# Matching a required shear modulus within a set of crystals that contain magnesium

Calculations with MACE-MPA-0 in MACE 0.3.16 were run on one candidate at a time to find which of 12 crystals that contain magnesium had a shear modulus of 15 GPa, within 2 GPa.

Values of mean nearest-neighbour distance for each candidate, taken from earlier calculations, were as follows.

| candidate | structure | mean nearest-neighbour distance (Å) |
|---|---|---|
| Li2MgP | Pnma | 2.541 |
| MgZrB2O6 | R-3 | 1.539 |
| MgHf4ZnO10 | Amm2 | 2.031 |
| MgZn5O6 | C2 | 1.997 |
| Mg2TiGeO6 | R3 | 1.918 |
| Mg2Zn3Se5 | R3m | 2.518 |
| MgZnPt6O8 | Pm-3 | 2.114 |
| MgHfO3 | R3c | 2.045 |
| MgZn4CdO6 | R3 | 2.011 |
| CaMgH4 | P2_1/m | 2.044 |
| Mg3CdSn2O8 | Imm2 | 2.078 |
| MgZnHg2Te4 | Pmm2 | 2.800 |

For crystals that contain magnesium, earlier results indicated that shear modulus mostly fell as mean nearest-neighbour distance rose, with a larger mean nearest-neighbour distance giving a lower shear modulus. Candidates were chosen accordingly.

The search began with MgZn4CdO6, whose shear modulus came out as 34 GPa. Being too high, the value called for a crystal with a larger mean nearest-neighbour distance. Mg3CdSn2O8, at 2.078 Å, was chosen and gave 55 GPa. The result for Mg3CdSn2O8 did not follow the rule of thumb and moved away from the target. Mean nearest-neighbour distance was evidently not all that mattered, and further candidates were calculated. Being too high, the value called for a crystal with a larger mean nearest-neighbour distance. Li2MgP, at 2.541 Å, was chosen and gave 25 GPa. The last two results, joined by a straight line, suggested a mean nearest-neighbour distance of about 2.695 Å. The next run was therefore for MgZnHg2Te4, at 2.800 Å, and gave 15 GPa. This crystal was accepted as the one sought, which ended the search.